## Screening crystals that contain arsenic for a target maximum zone-centre phonon frequency without LO shift

The target is a maximum zone-centre phonon frequency without LO shift of 182 cm⁻¹, within 20 cm⁻¹. There are 10 crystals that contain arsenic to choose from. Each is calculated in turn with SevenNet-0 in SevenNet 0.13.0. The following table lists the candidates with their mean atomic mass, known beforehand.

```
candidate   structure  mean atomic mass (u)
ScTaGa2As2       F222                    86
In5Sb2As3        Imm2                   104
LaY4As5          R-3m                    87
Ga5InAs6           R3                    76
Os2As2O7        Fd-3m                    58
BiAsO4            I-4                    58
ScGaInAs3        P3m1                    76
Al3As2P          Imm2                    44
In8As5P3           Pm                    87
Ga5SbAs4          R3m                    77
```

Among crystals that contain arsenic, a higher mean atomic mass mostly goes with a lower maximum zone-centre phonon frequency without LO shift. This follows from earlier results and guides the search. Ga5InAs6 is the first candidate. It gives 217 cm⁻¹. Since the value is too high, we move to a higher mean atomic mass. The candidate is Ga5SbAs4 (77 u), which gives 217 cm⁻¹. This is too high, so the next candidate has a higher mean atomic mass: ScTaGa2As2, with 86 u. It gives 264 cm⁻¹. ScTaGa2As2 does not follow the rule of thumb. Its result lies further from the target, which shows that the mean atomic mass is not all that counts. The search continues. Since the value is too high, we move to a higher mean atomic mass. The candidate is LaY4As5 (87 u), which gives 184 cm⁻¹. This crystal is the one we looked for. The search ends here.